Calculations with r2SCAN+rVV10 in VASP 6.6.1 were run on one candidate at a time to find which of 10 sheets that contain hafnium had an ionisation energy of 5.69 eV, within 0.04 eV. These calculations started from structures that had already been relaxed with PBE+D3(BJ). For each candidate, band gap was available from earlier calculations and is shown here.

| candidate | form | band gap (eV) |
|---|---|---|
| HfSn3Se8 | 3 layers | 0.5 |
| ZrHf4S10 | 2 layers | 1.4 |
| HfNCl | single layer | 2.6 |
| Zr2HfSe6 | 2 layers | 0.6 |
| ZrHf3Se8 | 2 layers | 0.7 |
| ZrHfSe4 | 2 layers | 0.6 |
| HfSn2S6 | single layer | 1.4 |
| Hf2SnS6 | 2 layers | 1.3 |
| HfTiSe2S2 | single layer | 0.2 |
| ZrHfS4 | 2 layers | 1.4 |

Candidates were picked using a trend seen in earlier results for sheets that contain hafnium, where those with a larger band gap mostly showed a higher ionisation energy. The first calculation, for Hf2SnS6, gave 6.86 eV. Since the last result exceeded the target, HfTiSe2S2 was tried next, as its band gap of 0.2 eV was smaller. It gave 5.70 eV. Its result lay close enough to the target of 5.69 eV, so this was the crystal that was looked for.